The task is to find the share of Si replaced by Ga at which Si (C2/m) has a distance to the site's neighbours of 2.413 Å, within 0.004 Å. For this, calculations are made with CHGNet 0.3.0 in the chgnet package. Calculations can be run only at the following settings: 0, 3.12, 6.25 and 12.5 %.

The search is started at 6.25 %, where 2.481 Å is obtained. The result is too high, but with only one run it is not known which way the setting should be changed. A second run is therefore made at 12.5 %, and 2.488 Å is obtained. The last step went in the wrong direction, so the next run is made on the other side, at 3.12 %. It gives 2.480 Å. Since the last step was in the right direction but too short, the next run is made at 0 %, further along. It gives 2.410 Å. The required accuracy has been reached, and the search is finished with four runs.